We want the pressure at which Cd2Si2P3I3 (Cm) has a lattice parameter b of 3.659 Å, give or take 0.002 Å, and find it with LDA in CP2K. We can run calculations at 0, 1, 2 and 4 GPa and at no other settings.

The search begins with a run at 4 GPa, giving 3.642 Å.

The current value is too low. It is known that pressure usually shortens the lattice parameters, so 1 GPa is the sensible next step. The run at 1 GPa gives 3.660 Å.

That is close enough to the target of 3.659 Å, and the search stops after two runs.

By interpolation between the runs, exactly 3.659 Å would fall at about 1.17 GPa.